This search concerned the biaxial strain in the (001) plane needed for CdSn5O6 (Pmm2) to reach a volume per atom of 15.5 Å³, within 0.1 Å³. The volume per atom was calculated with LDA, using SIESTA. The calculations were restricted to the settings -4.5, -3, -1.5 and 0 %, and no other values were accessible.

A first run was made at 0 % and gave 16.6 Å³. The result up to this point had been too high. As stretching a crystal usually gives it more volume, -1.5 % lay on the side that should correct this, and it gave 16.2 Å³.

A straight line through the last two runs reached the target at about -4.1 %. The nearest available setting was -4.5 %, which gave 15.5 Å³. This met the target within the tolerance, which concluded the search.